At which strain along [0001] under uniaxial stress does the transverse strain of LaInO3 (R-3c) reach 0.231 %, within 0.050 %? Calculations with PBEsol in VASP answer this. Runs could be performed at -2, -1, +1 and +2 % and at no other settings.

To begin with, a run at -2 % gives 0.450 %.
The value so far was too high. Since a crystal that is stretched in one direction usually shrinks across it, the next run moved to +1 %, which gave -0.231 %.
By a linear estimate from the last two runs, the target lies at about -1.0 %. At -1 %, the nearest setting available, the value is 0.220 %.
Since this is within the tolerance of the target value, the search was complete after three runs.